The band gap of Al3Ga5N8 (Cm) should come to 2.40 eV (tolerance 0.02 eV). The biaxial strain in the (001) plane is varied, and each setting is calculated with PBE in Quantum ESPRESSO 7.5. Calculations are limited to -2.4, -1.2, 0, +1.2 and +2.4 %.

Run 1, at 0 %, yields 2.56 eV.

The value is above the target. To learn the direction, −2.4 % is tried next and gives 2.65 eV.

That step made things worse, so the search turns round to +1.2 %. Result: 2.39 eV.

This meets the target of 2.40 eV. Search ends.